The band gap of Zn5Se2S3 (R3m) as a function of pressure

This section follows a search for the pressure at which the band gap of Zn5Se2S3 (R3m) equals 1.57 eV within 0.01 eV, using PBEsol in the unnamed plane-wave code. Runs exist for 0, 1, 2 and 3 GPa and for no other settings, so the question has to be answered on this grid.

The first run, at 0 GPa, gives 1.47 eV. Since the first run, made at the end of the range, gave a value that was too low, every setting that could raise it lies on the same side. We take 1 GPa next and find 1.52 eV.

The linear estimate from the last two runs is about 2.0 GPa. The nearest available setting is 2 GPa, and there the value is 1.57 eV. This is within the tolerance of the target, so the search ends here.